Calculations with PET-OMat-S in UPET are used to find, among 12 crystals of three elements, one whose elastic constant C33 equals 448.33 GPa within 8.00 GPa. One candidate is calculated at a time.

Each candidate's mean nearest-neighbour distance has already been calculated. The values are given in the table below.

```
candidate  structure  mean nearest-neighbour distance (Å)
Zr2ZnPd       P4/mmm                                2.896
Al6Pt3Ir        P3m1                                2.525
Ti2PI          P-6m2                                2.600
TiSi4C5         P3m1                                1.911
HfCo4Ge6       I-42m                                2.364
K6AsP          P-6m2                                3.360
Mn3SeS2        I-4m2                                2.469
Zn2Ga2C3         R3m                                2.028
NaRu3Si2      P6/mmm                                2.562
Si3Ge2Sn        P3m1                                2.451
MgCoO2        P4/mmm                                1.988
LiIrS2         P-3m1                                2.470
```

Earlier results for crystals of three elements show that those with a larger mean nearest-neighbour distance mostly have a lower elastic constant C33. This guides the choice of the next candidate.

Calculated first, Ti2PI has an elastic constant C33 of 169.52 GPa. Since the result is below target, TiSi4C5 is chosen for its smaller mean nearest-neighbour distance of 1.911 Å. It gives 451.07 GPa. This value lies within the tolerance, which identifies the crystal sought. The search stops after two runs.